Target: a mean nearest-neighbour distance of 2.1680 Å for CdPbH4 (P4/mmm), within 0.0040 Å. The setting varied is pressure, and each run is carried out with PET-OMAD-S in UPET. Runs are possible at 0, 2, 4 and 6 GPa and at no other setting.

A first calculation at 6 GPa returns 2.1437 Å. Because pressure usually brings the atoms closer together and the current value is too low, the workflow selects 2 GPa as the next setting. It returns 2.1907 Å.

A linear estimate from the last two results puts the target at roughly 3.9 GPa, so the next run is at 4 GPa. It gives 2.1658 Å. As this falls within the tolerance, the search is complete after three runs.

A complete list of the runs, in chronological order, is given below.

```
pressure (GPa)  mean nearest-neighbour distance (Å)
6                                            2.1437
2                                            2.1907
4                                            2.1658
```